Among 13 aluminium-doped crystals, I look for one with a maximum gap near the Fermi level of 1.60 eV, allowing 0.10 eV either way. Each candidate is calculated separately with r2SCAN in VASP 6.6.1. From earlier calculations I already know the distance to the site's neighbours of each candidate:

```
candidate    crystal structure                      defect  mean distance to neighbours (Å)
GeSnO4                 P-42_1m  Al-doped, cell of 24 atoms                             1.93
SnC                zinc blende  Al-doped, cell of 32 atoms                             2.05
Si3Sn                    P-4m2  Al-doped, cell of 32 atoms                             2.44
CaMgC2O6                   R-3  Al-doped, cell of 40 atoms                             1.73
Si3Sn3N8                    C2  Al-doped, cell of 28 atoms                             1.93
HfS2                     I-42d  Al-doped, cell of 30 atoms                             2.25
Zn2CdSe3                  P3m1  Al-doped, cell of 24 atoms                             2.46
CdS                   wurtzite  Al-doped, cell of 36 atoms                             2.29
SrZn2P2                  P-3m1  Al-doped, cell of 30 atoms                             2.41
Cd3HgSeS3                  R3m  Al-doped, cell of 32 atoms                             2.33
Ga3AgAs2Se2              P-4m2  Al-doped, cell of 32 atoms                             2.43
Si3Ge3N8                    C2  Al-doped, cell of 28 atoms                             1.85
YAuO2                 P6_3/mmc  Al-doped, cell of 32 atoms                             1.99
```

Earlier results on aluminium-doped crystals link a larger distance to the site's neighbours to a smaller maximum gap near the Fermi level in most cases, and I rely on that when picking candidates.

First I calculate Al-doped Si3Ge3N8, which gives 3.28 eV.

To bring the value down, I go to a crystal with a larger distance to the site's neighbours: Al-doped HfS2 (2.25 Å). It gives 2.44 eV.

Too high, so the next candidate should have a larger distance to the site's neighbours. I pick Al-doped Ga3AgAs2Se2, with 2.43 Å, which gives 0.50 eV.

A linear estimate based on the last two results points to a distance to the site's neighbours of about 2.33 Å. With 2.33 Å, Al-doped Cd3HgSeS3 is the closest candidate left. It gives 0.80 eV.

The result lies below the target. Next I take Al-doped CdS, with a smaller distance to the site's neighbours of 2.29 Å, and obtain 1.63 eV.

So this is the crystal the search was after, and I stop here.